I search for the share of Se replaced by S that gives Ga2Se5 (C2/m) a density of 4.160 g/cm³, within 0.090 g/cm³. The runs use MACE-MPA-0+D3(BJ) in MACE 0.3.16. The available runs cover 0, 40, 60, 80 and 100 %, with nothing in between.

At 40 %, the first run comes out at 4.441 g/cm³.
The value lies above the target. To find the direction, I add a run at 60 %, which gives 4.118 g/cm³.
This meets the target 4.160 g/cm³ within the tolerance, so no further runs are needed.